Question: which of 12 films that contain gallium reaches a density of states near the Fermi level of 0.40 states/eV per atom, within 0.02 states/eV per atom? Candidates are taken one by one and calculated with PBE in CP2K. The table below collects the mean nearest-neighbour distance for every candidate, as found in earlier calculations.

```
candidate         crystal structure                     film  mean nearest-neighbour distance (Å)
Al7Ga2Pt6(10-10)                  –  11 Å, Ga at the surface                               2.4868
GaCu6Sn(0001)                     –   8 Å, Ga at the surface                               2.6680
ZrGa3(100)                   I4/mmm                    3.9 Å                               2.6689
Ga2Au(111)                        –   7 Å, Ga at the surface                               2.6736
GaB2P3(10-10)                     –   8 Å, Ga at the surface                               2.0352
YGa2(11-20)                       –  13 Å, Ga at the surface                               2.7116
LaGa2Bi3(001)                     –  10 Å, Ga at the surface                               3.1707
Li2Y3Ga4(11-20)                   –  13 Å, Li at the surface                               2.6974
GaAuGe(111)                       –   7 Å, Ge at the surface                               2.6564
LiGaNi2P2(100)                    –   8 Å, Ga at the surface                               2.3643
AlGaAu(111)                       –   7 Å, Al at the surface                               2.6255
Ti2Al3Ga(001)                     –  12 Å, Ga at the surface                               2.7176
```

In previous results for films that contain gallium, the density of states near the Fermi level is mostly higher when the mean nearest-neighbour distance is larger. That trend guides which candidate to try.

The search begins with GaAuGe(111), whose density of states near the Fermi level is 0.49 states/eV per atom. That is above the target, so the next candidate has a smaller mean nearest-neighbour distance: AlGaAu(111), at 2.6255 Å. It gives 0.41 states/eV per atom. The result is within the tolerance. This is the crystal we were searching for.